Out of 12 crystals that contain phosphorus, the goal is one with a bulk modulus of 57.22 GPa, within 2.00 GPa. Candidates are calculated one after another with PBEsol in the unnamed code. From earlier calculations we already know the volume per atom of each candidate:

| candidate | structure | volume per atom (Å³) |
|---|---|---|
| GaIn6P7 | R3m | 24.64 |
| Y2TaP3O | Immm | 19.29 |
| In5SbAs2P2 | Imm2 | 28.22 |
| YP | rock salt | 21.99 |
| Al3Ga3AsP5 | Cm | 20.69 |
| Ga4SbAsP2 | I-4 | 22.61 |
| KTi2PC | P4mm | 21.47 |
| Al6AsP5 | P3m1 | 20.84 |
| Al3Ga5As4P4 | Cm | 21.45 |
| Al2Ga2Sb3P | Cmm2 | 26.48 |
| In4SbAs2P | R3m | 29.00 |
| GaB2SbP2 | P3m1 | 16.42 |

A rule of thumb from earlier work on crystals that contain phosphorus: where the volume per atom is larger, the bulk modulus is mostly lower. This guides the choice here.

First up is In4SbAs2P, with a bulk modulus of 53.45 GPa.

To bring the value up, the next candidate needs a smaller volume per atom. That is In5SbAs2P2, with 28.22 Å³, which gives 56.39 GPa.

So this crystal is the one, found after two runs.